Our goal is to find, among 11 crystals of space group P-6m2, a crystal with a mean nearest-neighbour distance of 2.73 Å, to within 0.03 Å. The mean nearest-neighbour distance is calculated with PBE+D3(BJ) in VASP 6.6.1, one candidate at a time.

The mean atomic mass is known for each crystal on the list:

| candidate | mean atomic mass (u) |
|---|---|
| ScIn2Sb2As | 98.8 |
| NbSn3Te8 | 122.5 |
| TaMoSe2S2 | 83.2 |
| NbVSe4 | 76.6 |
| AlGa3B4As4N4 | 39.7 |
| InN | 64.4 |
| MoBiBr | 128.3 |
| TaFeP2Cl2 | 61.6 |
| Sc2CuSeS3 | 46.9 |
| Nb2Se3S | 75.8 |
| TiMoS4 | 45.3 |

Among crystals of space group P-6m2, earlier results show that a higher mean atomic mass mostly comes with a larger mean nearest-neighbour distance. This guides which candidate we try next.

1. We start with TiMoS4, and its mean nearest-neighbour distance comes out as 2.41 Å.
2. As the result falls short of the target, NbVSe4, with a higher mean atomic mass of 76.6 u, is calculated next and gives 2.54 Å.
3. If we draw a straight line through the last two points, the target sits near a mean atomic mass of 122.3 u. The nearest remaining candidate is NbSn3Te8, at 122.5 u, which gives 2.97 Å.
4. Linearly, the last two results point to a mean atomic mass near 96.9 u. The closest candidate still open is ScIn2Sb2As at 98.8 u, which gives 2.72 Å.

This is the one, so we stop the search here.